## Adjusting the biaxial strain in the (0001) plane until CdTe (wurtzite) has the required in-plane stress

Which biaxial strain in the (0001) plane puts the in-plane stress of CdTe (wurtzite) at 0.78 GPa, within 0.07 GPa? Calculations with PBEsol in GPAW 26.7.0 settle it. Runs are only available at -1, -0.5, +0.5 and +1 %.

The first run, at +0.5 %, gives 0.37 GPa.

More stretching needs more tensile stress. With the current value too low, that points to +1 %, and the run there gives 0.73 GPa.

That is within the tolerance, so the search stops here.